I looked for the biaxial strain in the (001) plane that brings the density of Zr3N2O3 (Cmc2_1) to 5.090 g/cm³, within 0.007 g/cm³, using r2SCAN in VASP. For reference, the setup only allows runs at -2.25, -1.5, -0.75 and 0 %.

Starting at 0 %, the result is 5.044 g/cm³. The value so far is too low. Since stretching a crystal usually lowers its density, the next setting to try is −0.75 %, which gave 5.091 g/cm³. That's within the tolerance, so the search is done. For exactly 5.090 g/cm³, interpolation between runs gives a setting of about −0.734 %.